The mean nearest-neighbour distance of Ga3InSbN3 (Cm) is to be brought to 2.009 Å, within 0.001 Å, by choosing the biaxial strain in the (001) plane. PBEsol calculations in VASP are used. The possible settings are -2.4, -1.2, 0, +1.2 and +2.4 %. Values between them were not calculated.

At 0 %, the first result is 2.016 Å. The result so far was too high. Since stretching a crystal usually moves its atoms apart, the next run used −1.2 %. It gave 2.013 Å. A linear estimate from the last two runs puts the target near −2.8 %. The closest setting is −2.4 %, which gives 2.009 Å. The value is within the tolerance of the target, so the search stopped.